I ask which of 8 crystals of space group P-4m2 that contain phosphorus has an elastic constant C33 of 335 GPa, within 1 GPa, and calculate the elastic constant C33 one candidate at a time with PET-OMat-S+D3(BJ) in UPET 0.3.1. Earlier calculations give the formation energy for each candidate, as summarised below.

| candidate | formation energy (eV/atom) |
|---|---|
| Al4AsP3 | -0.532 |
| Ga4Sb2AsP | -0.168 |
| AlGaIn2P4 | -0.325 |
| Al3CuP2Se2 | -0.570 |
| Ga3InP4 | -0.334 |
| ZrTiCo2P2 | -1.051 |
| GaIn5P6 | -0.211 |
| AlInP2 | -0.368 |

Among crystals of space group P-4m2 that contain phosphorus, a higher formation energy has mostly gone with a lower elastic constant C33 in earlier results, and I rely on this to choose among the candidates.

I start with Al4AsP3, whose elastic constant C33 comes out as 123 GPa. The value lies below the target, so I select ZrTiCo2P2, with a lower formation energy of -1.051 eV/atom. I find 335 GPa. This crystal is the one sought, as its value is close enough to 335 GPa to meet the tolerance.